# Matching a target volume per atom among crystals of space group Cmmm

Among 14 crystals of space group Cmmm, we look for a crystal whose volume per atom equals 17.3 Å³ within 0.4 Å³. Each candidate is calculated in turn with PBEsol in VASP 6.6.1. We list the known mean atomic mass of all candidates below.

\begin{tabular}{lr}
\hline
candidate & mean atomic mass (u) \\
\hline
AlMo & 61 \\
TiAl8Ir3 & 70 \\
TiWSi4 & 57 \\
Ta2NbC3 & 82 \\
Li2EuAg3 & 82 \\
HfSi2SnO8 & 40 \\
WSnS4 & 72 \\
ScAlIn2N4 & 45 \\
ZrTa3C4 & 85 \\
LaCo3Ni2 & 72 \\
Hg3SnS4 & 106 \\
Co3Cu & 60 \\
Al3CuRu2 & 58 \\
NiSi & 43 \\
\hline
\end{tabular}

Among crystals of space group Cmmm, a higher mean atomic mass mostly goes with a larger volume per atom in earlier results. We use this trend to choose the next candidate.

1. We start with Li2EuAg3, whose volume per atom comes out at 19.5 Å³.
2. Being above the target, this points to a crystal with a lower mean atomic mass, and WSnS4, at 72 u, yields 20.9 Å³.
3. Contrary to the rule of thumb, WSnS4 lands further from the target, which shows that mean atomic mass is not all that counts. The search goes on. Since the result is too high, the next candidate has a lower mean atomic mass. For TiWSi4 (57 u), we obtain 13.6 Å³.
4. A linear estimate from the last two points suggests a mean atomic mass near 65 u. The closest remaining candidate is AlMo, at 61 u, giving 14.9 Å³.
5. The last two results place the target at a mean atomic mass of about 68 u on a straight line. Nearest among the remaining crystals is TiAl8Ir3 (70 u), which gave 17.5 Å³.

This crystal is the one sought, and the search ends.